Screening of crystals that contain iridium for a given formation energy

Calculations with rMS-RPBEl in VASP were used to find which of 12 crystals that contain iridium has a formation energy of -0.3234 eV/atom, within 0.0400 eV/atom. We calculated one candidate at a time.

Previous calculations give the volume per atom of all candidates. They are summarised in the table that follows.

| candidate | structure | volume per atom (Å³) |
|---|---|---|
| AlIrO4 | I4_1md | 10.0 |
| TiVIrMo | F-43m | 14.4 |
| InIrO4 | I4_1md | 12.1 |
| LiCoIrSi | F-43m | 11.1 |
| LiIr2Si | Heusler | 12.0 |
| TiIrWMo | F-43m | 15.2 |
| RhIrMo6 | Pm-3 | 15.2 |
| ZrTiIrMo | F-43m | 16.5 |
| RhIrMo6 | P-4m2 | 15.2 |
| GaIrO4 | I4_1md | 10.6 |
| IrMo3 | Pm-3n | 15.3 |
| TaIr | P4/mmm | 15.7 |

Among crystals that contain iridium, a larger volume per atom mostly goes with a higher formation energy, according to earlier results. We use this to guide the search.

For the first candidate, IrMo3, the formation energy came out as -0.0981 eV/atom.

The value was too high. The next candidate, TiVIrMo, has a smaller volume per atom of 14.4 Å³, and it gave -0.5689 eV/atom.

The value was too low. The next candidate, TiIrWMo, has a larger volume per atom of 15.2 Å³, and it gave -0.3402 eV/atom.

It is therefore the crystal that was looked for. The search required three runs.